We have 12 films with (100) faces and want the one whose work function is 4.60 eV, give or take 0.03 eV. Each candidate is calculated separately with LDA in GPAW.

Previous calculations have already provided the mean nearest-neighbour distance of all candidates, as shown here:

\begin{tabular}{lrrr}
\hline
candidate & crystal structure & film & mean nearest-neighbour distance (Å) \\
\hline
Si3Ge2C(100) & I-4m2 & 7.2 Å & 2.12 \\
MoSiGe(100) & Pmn2\_1 & 5.0 Å & 2.49 \\
NbMoAs2(100) & Imm2 & 5.0 Å & 2.48 \\
SrSi(100) & – & 9 Å, Sr at the surface & 2.78 \\
HfTiSi3Ge(100) & C2 & 6.4 Å & 2.54 \\
NiPtGe2(100) & Pmn2\_1 & 3.6 Å & 2.43 \\
ZrSiS(100) & P4/nmm & 8.8 Å & 2.53 \\
MnGaSn(100) & P4/nmm & 8.1 Å & 2.51 \\
TaMnGe4(100) & C2/m & 12.2 Å & 2.55 \\
TaNb2W3(100) & – & 10 Å, Ta at the surface & 2.67 \\
TiNbO4(100) & Cmmm & 13.1 Å & 1.89 \\
Ta2NbAl9(100) & C2/m & 20.4 Å & 2.66 \\
\hline
\end{tabular}

Looking at earlier results for films with (100) faces, the ones with a larger mean nearest-neighbour distance mostly show a smaller work function, so the mean nearest-neighbour distance serves as a guide in the choice. The calculation for MoSiGe(100), the first candidate, gives 4.86 eV. To bring the value down, the next candidate needs a larger mean nearest-neighbour distance. That is Ta2NbAl9(100), with 2.66 Å, which gives 4.52 eV. To bring the value up, the next candidate needs a smaller mean nearest-neighbour distance. That is TaMnGe4(100), with 2.55 Å, which gives 4.84 eV. Here is where things stand after three runs: no match. The rule we searched by, together with what the runs gave, puts the mean nearest-neighbour distance of the wanted crystal somewhere from 2.55 Å to 2.66 Å. None of the remaining untried candidates sits in that range. Of everything computed, Ta2NbAl9(100) came nearest, with 4.52 eV.